**Selecting among crystals of three elements by band gap**

The question here is which of 9 crystals of three elements has a band gap of 2.1 eV, within 0.1 eV, with the band gap calculated for one candidate at a time at the TASK level in GPAW. Structural relaxation preceded the calculations and was performed with PBE. Listed below is the known mean atomic mass of each candidate crystal.

\begin{tabular}{lr}
\hline
candidate & mean atomic mass (u) \\
\hline
LaAlO3 (cubic perovskite) & 43 \\
CaWO4 (I4\_1/a) & 48 \\
TaCu3Se4 (P-43m) & 86 \\
PbTiO3 (Amm2) & 61 \\
ZnCdSe2 (P-4m2) & 84 \\
ZnAl2O4 (spinel) & 26 \\
GaTlSe2 (I222) & 108 \\
Ga4InP5 (Imm2) & 55 \\
SrSnO3 (P4/mbm) & 51 \\
\hline
\end{tabular}

Among crystals of three elements, earlier results indicate that a higher mean atomic mass mostly goes together with a smaller band gap, which served as a guide in selecting the next candidate. Beginning with LaAlO3, one obtains a band gap of 4.8 eV. The value lies above the target, which points to a candidate whose mean atomic mass is higher. For TaCu3Se4, with 86 u, the result is 2.0 eV. This value matches the target of 2.1 eV within the tolerance, so this crystal is the one sought.